Ge (diamond): adjusting biaxial strain in the plane normal to [111] to reach a given volume per atom

For Ge (diamond) I look for the biaxial strain in the plane normal to [111] that brings the volume per atom to 23.32 Å³ within 0.05 Å³. The runs are r2SCAN calculations done in the unnamed plane-wave code. Calculations can be done at 0, +0.83, +1.25, +1.67, +2.08 and +2.5 % and at no other settings.

Beginning with 0 %, I get 22.84 Å³. I next try +1.67 %, because the current value is too low and stretching a crystal usually gives it more volume. The run gives 23.48 Å³. From the last two runs, a straight line points to about +1.25 %. At +1.25 %, the nearest available setting, the result is 23.32 Å³. This result lies close enough to 23.32 Å³, and the search ends after three runs.